At which share of C replaced by Si does the mean nearest-neighbour distance of CN (Pnnm) come to 1.4914 Å, within a tolerance of 0.0200 Å? Calculations with PET-MAD-S 1.6, carried out in UPET 0.3.1, are used to answer this. Runs were possible at 0, 25, 50, 75 and 100 % only, and the discussion below is confined to these settings.

As a starting point, the calculation at 0 % gives 1.4308 Å. With the initial run placed at the end of the range and its result lying below the target, every remaining candidate setting lies on a single side. Of these, 50 % is taken next, and it gives 1.5435 Å. The straight line defined by the last two results crosses the target at roughly 27 %. The run at 25 %, the nearest setting, gives 1.4934 Å. As this value is within the tolerance of the target, the search is concluded, having required three runs in total.